# Finding the biaxial strain in the (001) plane that gives MnAl (CsCl type) the wanted density of states near the Fermi level

The question is at which biaxial strain in the (001) plane the density of states near the Fermi level of MnAl (CsCl type) reaches 0.962 states/eV per atom, within 0.006 states/eV per atom. I answer it with LDA (VWN) calculations in FLEUR MaX-R8.1. I did not relax the structures in this step. They had been relaxed with PBEsol beforehand. The settings open to me are 0, +0.8, +1.6 and +2.4 %. Nothing in between can be run.

At 0 % the result is 1.093 states/eV per atom. The first run was at the end of the setting range, and its value was too high. With only one direction left, I moved to +1.6 %, which gave 1.010 states/eV per atom. The straight line through the last two results meets the target at about +2.53 %. At +2.4 %, the closest setting, the result is 0.965 states/eV per atom. This value is acceptable, and I stopped the search.